**Target lattice parameter a for InCuSe2 (P-4m2): a search over pressure**

The aim of this search is to find the pressure at which the lattice parameter a of InCuSe2 (P-4m2) reaches 4.1241 Å, within 0.0020 Å. Each setting is checked by a calculation with PET-MAD-S 1.6 in UPET 0.3.1. The available settings are 0, 0.5, 1, 1.5 and 2 GPa, and runs at any other setting are not possible.

The initial run is made at 0.5 GPa and returns 4.1193 Å.

The latest result is too low. The next setting is taken from the side indicated by the fact that pressure usually shortens the lattice parameters, so the search proceeds to 0 GPa, where the value is 4.1300 Å.

The search ends without a setting that satisfies the tolerance. Its best result comes from 0.5 GPa, at 4.1193 Å. Since the target of 4.1241 Å falls between the values for the adjacent settings 0 GPa and 0.5 GPa, a linear estimate between them puts the matching setting near 0.28 GPa.